This page records a search among 13 crystals that contain ruthenium for an elastic constant C12 of 184 GPa (tolerance 4 GPa). Calculations were done one by one with MACE-MPA-0 in MACE 0.3.16. From earlier calculations I have the formation energy for every candidate:

```
candidate	structure	formation energy (eV/atom)
Al2Ru	antifluorite	-0.35
Co2CuRu	P-6m2	0.20
TaRuWMo	F-43m	-0.09
TaCo3Ru3Mo	P4mm	-0.06
CoRu2W	P-6m2	0.12
RuGe	P2_13	-0.29
KLaTiRuO6	P4/mmm	-2.52
AlCu2Ru	F-43m	-0.16
CuRu5	P-6m2	0.10
Al2CoRu	P4mm	-0.63
K2TaRuO6	Fm-3m	-2.07
GaRu3	P6_3/mmc	0.02
Ru4Si3Pb	R3	-0.25
```

For crystals that contain ruthenium, earlier results point to a pattern: a higher formation energy usually comes with a higher elastic constant C12. That is what I went by here. First candidate: CoRu2W, with 207 GPa. Too high. I moved to Al2Ru, whose formation energy is lower at -0.35 eV/atom, and got 112 GPa. The linear estimate from the last two points gives a formation energy of about 0.01 eV/atom. Of the remaining crystals, GaRu3 comes closest at 0.02 eV/atom, with 199 GPa. A straight line through the last two results puts the target at a formation energy of about -0.04 eV/atom. The nearest candidate left is TaCo3Ru3Mo (-0.06 eV/atom), and it gives 185 GPa. That matches the target of 184 GPa within the tolerance, so this crystal is the one, found after four runs.